My question here is simple: what pressure brings the volume per atom of W3Si4Ge2 (Cm) to 13.57 Å³, give or take 0.02 Å³? To find out, I ran LDA calculations in SIESTA 5.4.2. I could only run the calculations at 0, 2, 4 and 8 GPa, so the answer has to come from those settings.

The first calculation, at 0 GPa, comes out at 13.68 Å³.

So far the value was too high. It is well established that pressure lowers the volume per atom, so the next setting to try was 4 GPa, and it gave 13.45 Å³.

Drawing a straight line through the last two results, I expect the target near 1.9 GPa. I ran the closest available setting, 2 GPa, and got 13.56 Å³.

This is within the tolerance, so the search is over.

Here is the full record of those runs, in the order they were made.

```
pressure (GPa)	volume per atom (Å³)
0	13.68
4	13.45
2	13.56
```